The question in this section is which of 12 crystals of four elements has a band gap of 2.991 eV, to within 0.100 eV. The band gap was calculated one candidate at a time with WC in FLEUR MaX-R8.1. All structures had first been relaxed with PBE, and these relaxed structures were then used for the calculations. For each candidate, the known mean atomic mass is shown in the table below.

| candidate | mean atomic mass (u) |
|---|---|
| AlIn3Sb2P2 (Amm2) | 84.61 |
| ZrHf2SnO8 (Pm) | 57.91 |
| ZrHf2CN2 (I4/mmm) | 81.37 |
| ZnAl4CdO8 (F-43m) | 29.55 |
| Na2CuBr2Cl (P3m1) | 50.80 |
| Ba2HfPbO6 (P4/mmm) | 75.63 |
| EuPdPtAs2 (P4/nmm) | 120.66 |
| Ba2YTaO6 (Fm-3m) | 64.05 |
| Cd2GeSnO6 (R3) | 51.22 |
| CoNiPdPt (P4mm) | 104.78 |
| Sc2AlGaO6 (R3) | 28.26 |
| Sr2TiSnO6 (Fm-3m) | 43.78 |

Among crystals of four elements, previous results show that the band gap is mostly smaller where the mean atomic mass is higher, so the choice was guided by the mean atomic mass.

The calculation for Sc2AlGaO6, the first candidate, gives 4.461 eV.

The value is above the target, so the next candidate has a higher mean atomic mass. This is Na2CuBr2Cl (50.80 u), which gives 1.287 eV.

A linear estimate based on the last two results suggests a mean atomic mass of about 38.70 u. Of the remaining crystals, Sr2TiSnO6 (43.78 u) lies nearest to this, and its result is 3.059 eV.

This is within the tolerance, so this crystal is the one that was being looked for.